# Density of Al2SbAs (P4/mmm) as a function of strain along [110] under uniaxial stress

This entry determines the strain along [110] under uniaxial stress at which Al2SbAs (P4/mmm) attains a density of 4.91 g/cm³, within a tolerance of 0.01 g/cm³. The calculations use r2SCAN and were run in VASP 6.6.1. The available settings are restricted to -1.2, 0, +1.2 and +2.4 %, and no intermediate values can be computed.

A first calculation at 0 % yields 4.94 g/cm³. The next run uses +2.4 % and gives 4.88 g/cm³. This setting was chosen because the value so far was too high, and stretching a crystal usually lowers its density. On a linear estimate from the preceding two runs, the target should be met near +1.2 %. The next run is at +1.2 %, the nearest setting available, and gives 4.91 g/cm³. It agrees with the target of 4.91 g/cm³ within the tolerance, which concludes the search.